**Strain along [0001] under uniaxial stress as a route to a target volume per atom in Mo2As2O (R-3m)**

At what strain along [0001] under uniaxial stress does the volume per atom of Mo2As2O (R-3m) reach 21.22 Å³ within 0.05 Å³? Runs with LAK in VASP 6.6.1 settle this. Calculations are available only at -1.5, 0, +1.5 and +3 %, so the answer must be chosen from these settings.

A first calculation at 0 % yields 20.78 Å³. Because stretching a crystal usually gives it more volume, a value that is too low calls for a move to +3 %. That setting gives 21.32 Å³. Since the runs at 0 % and +3 % bracket the target, +1.5 % is tried next and gives 21.06 Å³. Between the neighbouring settings +1.5 % and +3 % the result crosses 21.22 Å³, but no available setting lands within the tolerance. The closest is +3 %, at 21.32 Å³. A linear estimate puts the crossing at about +2.4 %.